This protocol describes a search for the biaxial strain in the (001) plane at which the mean nearest-neighbour distance of ZrN (rock salt) equals 2.264 Å within 0.001 Å. All runs use PBEsol in VASP 6.6.1. For this question, only the settings 0, +0.8, +1.6 and +2.4 % are open to us in the runs.

Run 1 is made at +0.8 %. Result: 2.271 Å.

The value is above the target. A single run does not show the direction, so we try 0 % next and obtain 2.277 Å.

A straight line through the last two runs reaches the target at about +1.73 %. The nearest available setting is +1.6 %, which gives 2.264 Å.

With this, the target of 2.264 Å is met within the tolerance, and the search stops.

Below, the runs described in this section are listed in the order in which they were done.

| strain (%) | mean nearest-neighbour distance (Å) |
|---|---|
| 0.8 | 2.271 |
| 0 | 2.277 |
| 1.6 | 2.264 |